The aim is to find a crystal among 14 crystals of four elements whose minimum direct gap is 2.52 eV, accurate to 0.08 eV. Candidates are run one at a time with r2SCAN in GPAW.

We already have the volumes per atom of all the candidates from earlier work:

| candidate | structure | volume per atom (Å³) |
|---|---|---|
| Ga2CdSnAs4 | I-42m | 25.5 |
| Zr2Sn2SeS7 | Cm | 24.2 |
| Na2ScAgF6 | Fm-3m | 16.2 |
| Li2CdSiS4 | I-4 | 20.9 |
| ZnBeHgTe3 | P3m1 | 28.7 |
| Sr3HfTi2O9 | P4/mmm | 12.7 |
| SrPbPBr | Pmm2 | 41.9 |
| BeIn2P2S | P-6m2 | 22.7 |
| Sr2ScNbO6 | P4/mmm | 13.3 |
| RbMgScN2 | P-4m2 | 20.1 |
| AlInBAs3 | Cm | 21.0 |
| HfZnTl2S4 | C2/m | 23.1 |
| NbCu3Se2S2 | Cmm2 | 21.8 |
| KYSn2O6 | Fm-3m | 12.9 |

Among crystals of four elements, a larger volume per atom has mostly gone with a smaller minimum direct gap in earlier results. We use this to choose the next candidate.

For Sr2ScNbO6, the first candidate, the calculated minimum direct gap is 1.29 eV.

Too low, then, so we look for a smaller volume per atom and pick Sr3HfTi2O9 (12.7 Å³). The result is 2.55 eV.

This crystal is the one sought, which ends the search after two runs.